# Adjusting biaxial strain in the (001) plane to reach a target mean nearest-neighbour distance in NiAs2 (Pnnm)

To find the biaxial strain in the (001) plane at which NiAs2 (Pnnm) has a mean nearest-neighbour distance of 2.362 Å within 0.003 Å, runs at several settings are calculated with r2SCAN in VASP 6.6.1. Calculations are available only at -1.6, -0.8, 0, +0.8 and +1.6 %.

The first run, at 0 %, gives 2.347 Å. So far the value is too low. It is known that stretching a crystal usually moves its atoms apart, and this points to +1.6 % as the next setting. The calculation there gives 2.376 Å. The last two runs, joined by a straight line, point to about +0.83 %. The nearest setting on offer is +0.8 %. It gives 2.361 Å. Since the value is now within the tolerance, no further runs are needed. The search took three runs in all.